Setting the width of the top valence band of CuI (zinc blende) by varying the isotropic strain

We look for the isotropic strain that brings the width of the top valence band of CuI (zinc blende) to 2.00 eV, allowing a tolerance of 0.03 eV. The calculations use PBEsol in the unnamed code. Calculations are available only at -3, -2, -0.5, 0, +0.5, +1, +1.5, +2 and +2.5 %, so the answer has to be one of these settings.

A first calculation at 0 % yields 1.74 eV.

This is too low, and a single run does not tell us which way to move, so a second run is made at +1 %. It gives 1.63 eV.

Drawing a straight line through the last two results, we expect the target near -2.36 %. We therefore run at -2 %, the closest available setting, and obtain 1.99 eV.

That is close enough to 2.00 eV, and the search stops after three runs.